The question considered here is which share of Cr replaced by Mo brings the lattice parameter a of NbCr2 (cubic Laves) to 6.8455 Å, to within 0.0300 Å. It is answered by calculations in VASP 6.6.1 with OFR2. Runs were possible at 0, 25, 50, 75 and 100 % only, and the discussion below is confined to these settings.

At 50 %, the initial calculation yields a value of 7.1470 Å. As the value exceeds the target and the direction of change is not yet known, a second run is carried out at 75 %. It gives 7.2751 Å. The previous step took the value further from the target. Reversing direction, a run at 25 % yields 7.0099 Å. Although the change went the right way, it fell short of the target, so the setting is advanced to 0 %. The result there is 6.8625 Å. The value of 6.8625 Å obtained at 0 % meets the target. The search thus concludes after four runs.